# Finding the biaxial strain in the (001) plane at which W2MoO9 (Cmmm) has a desired in-plane stress

Calculations with PET-OMAD-S in UPET were used to locate the biaxial strain in the (001) plane at which the in-plane stress of W2MoO9 (Cmmm) came to −7.904 GPa, within 0.700 GPa. Only the settings -1.6, -0.8, +0.8 and +1.6 % were available for the calculations.

The search began at −0.8 %, which gave −3.664 GPa. Because more stretching needs more tensile stress and the last result was too high, the search proceeded to −1.6 %. This run gave −7.539 GPa. With this value within the tolerance, the search ended.